Adjustment of strain along [0001] under uniaxial stress to obtain a given mean nearest-neighbour distance in AlGa2As2P (P3m1)

For AlGa2As2P (P3m1), the strain along [0001] under uniaxial stress is sought at which the mean nearest-neighbour distance equals 2.4151 Å, with a tolerance of 0.0020 Å. The values are obtained from calculations with PBE in the unnamed code. For this purpose, computations are limited to the values -2.4, -1.2, 0, +1.2 and +2.4 %.

At 0 %, the first run produces a value of 2.4316 Å.

It is known that stretching a crystal usually moves its atoms apart. As the value at this stage is too high, the search proceeds to −2.4 %, which gives 2.4156 Å.

This agrees with the target within the tolerance, so no further calculation is required.